Which of 9 films with (11-20) faces has an ionisation energy of 6.130 eV, within 0.100 eV? You calculate the ionisation energy for one candidate at a time with PBE0@PBE in GPAW 26.7.0. A separate PBE relaxation fixed the crystal structures before this step. Previous calculations supply the band gap of all candidates, listed below.

| candidate | crystal structure | film | band gap (eV) |
|---|---|---|---|
| AlGaIn2N4(11-20) | P3m1 | 6.7 Å | 2.579 |
| AlGaO3(11-20) | R-3 | 4.9 Å | 4.415 |
| SiC3(11-20) | R3m | 5.7 Å | 1.915 |
| CdZnS2(11-20) | R3m | 8.0 Å | 3.671 |
| BeCdTeSe(11-20) | P3m1 | 6.2 Å | 3.429 |
| SrPbCl4(11-20) | R-3m | 7.5 Å | 5.521 |
| NaYF4(11-20) | R-3m | 5.9 Å | 8.838 |
| Mg2PBr(11-20) | R3m | 12.7 Å | 2.394 |
| SiSnC2(11-20) | P3m1 | 6.7 Å | 2.137 |

We pick candidates with a simple rule that holds for films with (11-20) faces: a larger band gap usually comes with a higher ionisation energy.

1. For SiSnC2(11-20), the first candidate, you obtain 5.852 eV.
2. That is too low, so the next candidate has a larger band gap: Mg2PBr(11-20), with 2.394 eV. It gives 5.965 eV.
3. To raise the value, you take AlGaIn2N4(11-20), with a larger band gap (2.579 eV), and obtain 6.558 eV.

The search ends here without a match. The results so far and the rule that guides the search place the band gap of the wanted crystal between 2.394 eV and 2.579 eV, but none of the untried candidates lies in that range. The closest result is that of Mg2PBr(11-20), at 5.965 eV.